The aim is to find which of 12 crystals that contain oxygen has a density of 6.609 g/cm³, within 0.100 g/cm³. The density is calculated for one candidate at a time, with r2SCAN in the unnamed plane-wave code. The following table lists the mean atomic mass, which is known for every candidate.

<table>
<tr><th>candidate</th><th>mean atomic mass (u)</th></tr>
<tr><td>ZrHfTi2O8 (P2)</td><td>41</td></tr>
<tr><td>YScAl2O6 (R32)</td><td>28</td></tr>
<tr><td>ZrTiO4 (P4/mmm)</td><td>34</td></tr>
<tr><td>Sr2ZnCu2S2O2 (I4/mmm)</td><td>52</td></tr>
<tr><td>HfZn4SiO8 (I-4)</td><td>43</td></tr>
<tr><td>Zr3SnO8 (Cm)</td><td>43</td></tr>
<tr><td>BaO2 (fluorite)</td><td>56</td></tr>
<tr><td>Ba3Tl2O6 (I4/mmm)</td><td>83</td></tr>
<tr><td>PdPt3TeO3 (Pm)</td><td>108</td></tr>
<tr><td>LaClO (P4/nmm)</td><td>63</td></tr>
<tr><td>AgSbO3 (Fd-3m)</td><td>56</td></tr>
<tr><td>Li2NbSbO6 (R-3)</td><td>32</td></tr>
</table>

The choice of candidates rests on earlier results for crystals that contain oxygen. In these, the density is mostly higher where the mean atomic mass is higher. BaO2 is calculated first. The result is 4.780 g/cm³. A result that is too low calls for a higher mean atomic mass. The candidate Ba3Tl2O6 has 83 u. It yields 7.503 g/cm³. Since the result is too high, LaClO is chosen next for its lower mean atomic mass of 63 u. It yields 5.362 g/cm³. The search closes here without a result. The rule that guided it, applied to the values obtained, calls for a mean atomic mass from 63 u to 83 u. No untried candidate lies in that range. Of the crystals computed, Ba3Tl2O6 came closest, with 7.503 g/cm³.